Finding the pressure that sets the transverse speed of sound of LiI (rock salt)

We look for the pressure that brings the transverse speed of sound of LiI (rock salt) to 2.016 km/s. A deviation of 0.020 km/s is allowed. The method is PBEsol, in Quantum ESPRESSO. The available settings are 0, 1.5, 3 and 6 GPa, and no others.

Start at 0 GPa. The result is 1.862 km/s. The first value was too low, and it came from an end setting. Only one direction is open. The next run uses 3 GPa and gives 2.119 km/s.

A straight line through the last two runs reaches the target at about 1.8 GPa. The nearest available setting is 1.5 GPa. It gives 2.004 km/s. That is close enough. The search took three runs.